Which of these 10 crystals of space group Amm2 has a minimum direct gap of 2.70 eV, within 0.10 eV? I calculated the minimum direct gap one candidate at a time with PBE in VASP 6.6.1. For each candidate, the volume per atom from earlier calculations is as follows.

```
candidate     volume per atom (Å³)
ZrSiPb2O6                    13.88
MgBe3O4                       8.57
NaLaTi2O6                    11.97
BaSrHf2O6                    14.50
NaLaZr2O6                    14.35
VPb2SbO6                     19.08
Ba2Sr2RuMoO8                 15.01
CaZn3Te4                     34.79
WMoO6                        14.49
NaLaHf2O6                    13.93
```

Among crystals of space group Amm2, a larger volume per atom has mostly gone with a smaller minimum direct gap in earlier results, so the search uses that as a guide.

Starting with ZrSiPb2O6, the calculated minimum direct gap is 2.39 eV.

That's too low, so next is a crystal with a smaller volume per atom: NaLaTi2O6, at 11.97 Å³. It gives 2.42 eV.

Too low. Going to a smaller volume per atom, I picked MgBe3O4 (8.57 Å³), which gives 5.27 eV.

Nothing found after three runs. The goal was 2.70 eV, and the results point to a volume per atom somewhere between 8.57 Å³ and 11.97 Å³. No candidate left to try sits in that range. The nearest value came from NaLaTi2O6, with 2.42 eV.